**Tuning the mean nearest-neighbour distance of MgGeSe3 (R3c) by share of Ge replaced by Si**

The aim here is to find the share of Ge replaced by Si at which the mean nearest-neighbour distance of MgGeSe3 (R3c) reaches 2.475 Å, within 0.003 Å. The calculations use PBEsol in Quantum ESPRESSO 7.5. Only the settings 0, 25, 50, 75 and 100 % were available for the calculations.

The search begins at 100 %, with a result of 2.439 Å. Our first run used the outermost setting there is, and the value it gave is too low. That leaves just one side to explore, so we move on to 50 %, which yields 2.470 Å. The direction was right, the step too small. At 0 %, further on, the result is 2.497 Å. The target lies between the results at 0 % and 50 %, so we try 25 %, which lies between them. It gives 2.483 Å. The settings 25 % and 50 % are neighbours, and the target of 2.475 Å lies between their results, yet neither result falls within the tolerance. The closer of the two is 50 %, with 2.470 Å. A straight line between the two results reaches 2.475 Å at about 40 %.